## Screening crystals of space group R3m by band gap

This search looks for a band gap of 2.74 eV, within 0.06 eV, among 11 crystals of space group R3m, calculating one candidate at a time with r2SCAN+D4 in the unnamed plane-wave code. The formation energy of every candidate is known from earlier calculations:

| candidate | formation energy (eV/atom) |
|---|---|
| In5As2P3 | -0.366 |
| Al2Ga3BiAs4 | -0.365 |
| Al4SbAs2P | -0.503 |
| Ga2AsP | -0.477 |
| ZnS | -1.041 |
| AgBiAsI | -0.199 |
| Al2Ga3SbAs4 | -0.434 |
| Ga4CdBi4S | -0.146 |
| In2AsP | -0.368 |
| GaSe | -0.682 |
| Al3In2As3P2 | -0.510 |

In earlier results for crystals of space group R3m, those with a higher formation energy mostly have a smaller band gap. The choice of candidate follows this trend.

The first run, on In5As2P3, yields 0.61 eV. A lower formation energy should raise the result, so ZnS (-1.041 eV/atom) follows and gives 2.78 eV. That matches the target of 2.74 eV, so this is the crystal sought. The search ends after two runs.